Li2AgBi (F-43m): the share of Bi replaced by Sb for a given lattice parameter a

The task is to find the share of Bi replaced by Sb at which Li2AgBi (F-43m) has a lattice parameter a of 6.6790 Å, within 0.0090 Å. The calculations use PBEsol in the unnamed code. The available settings are limited to 0, 25, 50, 75 and 100 %.

The search begins at 100 %, which gives 6.5460 Å. The first run used an end setting. Its result is too low. So the remaining candidates all lie on one side. The run at 50 % comes next. It yields 6.6353 Å. By a straight line through the last two results, the target lies at about 26 %. The nearest setting available is 25 %. There the result is 6.6815 Å. The result is close enough to the target. No further runs are needed.